The question here is which share of Al replaced by Ti brings the formation energy of Al4CoNiRh2 (P4/mmm) to -0.7011 eV/atom within 0.0100 eV/atom. It is answered with PET-OMat-S calculations in UPET. At settings other than 0, 25, 50, 75 and 100 %, no runs could be done.

A first run at 25 % results in -0.7751 eV/atom. This is too low, and one run does not show which way to go, so a second run is made at 50 %. It gives -0.7046 eV/atom. The difference from the target is within the tolerance, and the search was complete after two runs.